Search over share of In replaced by Al for Ga2In3P5 (I-4m2). Goal: lattice parameter c 28.031 Å ± 0.080 Å. Each run uses PBE in the unnamed code. The available settings are limited to 0, 33.3, 66.7 and 100 %.

Starting at 0 %, the calculation gives 29.038 Å. Run one sat at the edge of the available settings and came out too high. With one side left to search, 66.7 % is next. Result: 28.031 Å. This is within tolerance. The search ends.